### Selecting from crystals that contain zirconium by their band gaps

The aim of this search is to find which of 11 crystals that contain zirconium has a band gap of 3.52 eV, within 0.07 eV. The band gap is calculated with PBEsol in CP2K for one candidate at a time. Before these calculations, the structures were relaxed with a different method, PBE+D3(BJ).

The table below lists the candidates together with their mean atomic mass, which is already known.

```
candidate            mean atomic mass (u)
ZrHfTe2Se2 (Pm)                     113.8
Zr5Se2S8 (P-3m1)                     58.0
ZrHfSe2S2 (Pm)                       82.0
ZrHf2Te2Se4 (C2/m)                  113.3
ZrMoTeS3 (P3m1)                      68.5
ZrHf2Te3Se3 (P3m1)                  118.7
ZrCl4 (P2/c)                         46.6
ZrHfN2Cl2 (R3m)                      61.4
ZrNbSn4Se6S6 (P3m1)                  73.6
ZrSeS (P3m1)                         67.4
ZrHfS4 (P-3m1)                       66.3
```

For crystals that contain zirconium, it is known from earlier results that the mean atomic mass and the band gap mostly move in opposite directions: those with a higher mean atomic mass tend to have a smaller band gap. This served as a guide in choosing. The first calculation is made for ZrSeS and gives 0.32 eV. With the result too low, ZrCl4 is chosen next for its lower mean atomic mass of 46.6 u. It gives 3.51 eV. This crystal therefore meets the target of 3.52 eV, and no further candidates need to be examined.